The question was which of 8 crystals that contain beryllium had a band gap of 2.9 eV, within 0.1 eV. We calculated the band gap one candidate at a time, with PW91 in FLEUR MaX-R8.1. The crystal structures had been relaxed with r2SCAN before these calculations. We already had the mean atomic mass of all candidates. Here it is.

```
candidate            mean atomic mass (u)
TaBe2 (cubic Laves)                    66
Sc2BeP2S (P-6m2)                       32
BeSe (P4_2/mnm)                        44
Lu2BeP2S (P-6m2)                       75
BeCd2SeS2 (P3m1)                       63
BeO (P4_2/mnm)                         13
BePb2SeS2 (P3m1)                       94
BeS (P4_2/mnm)                         21
```

The choice followed earlier results for crystals that contain beryllium. In these, the band gap was mostly smaller where the mean atomic mass was higher.

1. BeO was calculated first. The band gap was 7.3 eV.
2. Above the target. A crystal with a higher mean atomic mass was needed. We took TaBe2 (66 u), which gave 0.0 eV.
3. We drew a straight line through the last two results. It reached the target at a mean atomic mass of about 45 u. The closest remaining candidate was BeSe (44 u). It gave 2.9 eV.

That was within the tolerance, so this crystal was the one sought. No more crystals were tried.